Finding a chosen band gap among crystals of space group I-42d

Here we look for a crystal among 9 crystals of space group I-42d with a band gap of 2.1 eV, within 0.1 eV, calculating the band gap with HLE17 in VASP candidate by candidate. Before these calculations, all structures had been relaxed with r2SCAN.

For every candidate, the mean atomic mass is known in advance. Here it is:

| candidate | mean atomic mass (u) |
|---|---|
| AgGaS2 | 60.4 |
| GeS2 | 45.6 |
| AlAgS2 | 49.7 |
| LiGaSe2 | 58.7 |
| InCuSe2 | 84.1 |
| NaBO2 | 16.4 |
| GaCuSe2 | 72.8 |
| AgBO2 | 37.7 |
| SnS2 | 60.9 |

Earlier results for crystals of space group I-42d show that those with a higher mean atomic mass mostly have a smaller band gap, which helps guide the choice. The first candidate is LiGaSe2, and its band gap comes out as 2.7 eV. Since the result is above the target, a crystal with a higher mean atomic mass comes next. AgGaS2, at 60.4 u, gives 2.1 eV. The result falls within the tolerance, so this crystal is the answer and no more candidates need checking.